Selection by volume per atom among crystals that contain hafnium

Which of 14 crystals that contain hafnium has a volume per atom of 20.824 Å³, within 0.400 Å³? To answer this, the volume per atom is computed for each candidate in turn, with PBEsol in VASP.

The following table gives the known mean atomic mass of every candidate.

| candidate | structure | mean atomic mass (u) |
|---|---|---|
| Sr2ZrHfN4 | C2/m | 63 |
| HfTa3Si4 | Pmmn | 104 |
| HfSiGeN4 | Pm | 48 |
| Ba3HfSn2O9 | Cmmm | 65 |
| HfWC | P3m1 | 125 |
| HfWO4 | P2_1 | 71 |
| Hf2TiIrSi4 | Pm | 89 |
| HfSnPbC | P3m1 | 129 |
| Hf3Ti3Al2Au | Amm2 | 103 |
| HfP | P6_3/mmc | 105 |
| Ba2HfTiSe6 | P-3m1 | 97 |
| HfVSiGe | Cm | 83 |
| HfTiNbN3 | I4mm | 60 |
| Ba4ZrHfPb2O12 | I4/mmm | 71 |

In selecting candidates, use was made of the observation that crystals that contain hafnium with a higher mean atomic mass mostly have a larger volume per atom, according to earlier results.

The first calculation, for Ba3HfSn2O9, yields a volume per atom of 14.198 Å³.

To raise the result, a candidate with a higher mean atomic mass is selected: HfP (105 u), giving 17.499 Å³.

Since the result is too low, HfWC is chosen next for its higher mean atomic mass of 125 u. Its calculated value is 13.775 Å³.

The calculation for HfWC moved the result away from the target, in contradiction to the rule of thumb. The mean atomic mass alone does not decide the outcome, and further candidates are calculated. To raise the result, a candidate with a higher mean atomic mass is selected: HfSnPbC (129 u), giving 21.103 Å³.

As the result lies within the tolerance, the search ended with this crystal.